This search asks which pressure gives CdS (zinc blende) a mean nearest-neighbour distance of 2.445 Å, with a tolerance of 0.004 Å. The answer comes from a series of calculations with PBEsol in CP2K. Only 0, 2, 4 and 8 GPa are available as settings for the runs, and any answer must be chosen from among them.

The first run is made at 0 GPa and gives a value of 2.532 Å. Since the result so far is too high and since pressure usually brings the atoms closer together, the sensible next step is 4 GPa. Running it gives 2.484 Å. A linear estimate from the last two runs points to roughly 7.3 GPa. The nearest setting we can use is 8 GPa, which gives 2.446 Å. That result is close enough to the target, 2.445 Å, and the search ends after three runs.